The question was which share of Te replaced by S gave Ge4Te3Se (Pm) a refractive index at 193 nm of 1.031, within 0.020. It was answered with calculations using PBEsol in GPAW. Only the settings 0, 33.3, 66.7 and 83.3 % were available for the runs.

A first calculation was made at 66.7 %. The result was 1.258. Being too high, the first result alone did not indicate which way to move. A second run at 83.3 % gave 1.413. The last two runs, joined by a straight line, pointed to about 42 %. At 33.3 %, the closest available setting, the result was 1.132. From the last two runs, a linear estimate placed the target near 15 %. The nearest available setting, 0 %, gave 1.020. With the result within the tolerance around the target of 1.031, the search was complete after four runs.